The question is which of 9 crystals that contain zirconium has a formation energy of −0.642 eV/atom, within 0.050 eV/atom. The formation energy is calculated for one candidate at a time with r2SCAN in the unnamed code.

Values of the mean nearest-neighbour distance are available for every candidate from prior calculations. They are given in the table.

| candidate | structure | mean nearest-neighbour distance (Å) |
|---|---|---|
| Zr2Nb4C3 | C2/m | 2.2103 |
| ZrTiVN3 | P3m1 | 2.1334 |
| Zr2Ti2SiGe | P4mm | 2.6317 |
| ZrVSiC | P4/mmm | 2.3505 |
| ZrSiGe | F222 | 2.6935 |
| Ca3Zr2HfN6 | C2/m | 2.3028 |
| Ba2SrZr3O9 | Pmm2 | 2.2479 |
| ZrTa6C7 | Immm | 2.2320 |
| ZrAu | P4/nmm | 2.8735 |

The selection relies on a trend found earlier for crystals that contain zirconium: a larger mean nearest-neighbour distance mostly accompanies a higher formation energy.

The first candidate is Ba2SrZr3O9, whose formation energy comes out as −3.582 eV/atom. Too low a result calls for a larger mean nearest-neighbour distance. The candidate ZrAu, at 2.8735 Å, gives −0.608 eV/atom. The crystal thus meets the target of −0.642 eV/atom, and no further candidate is examined.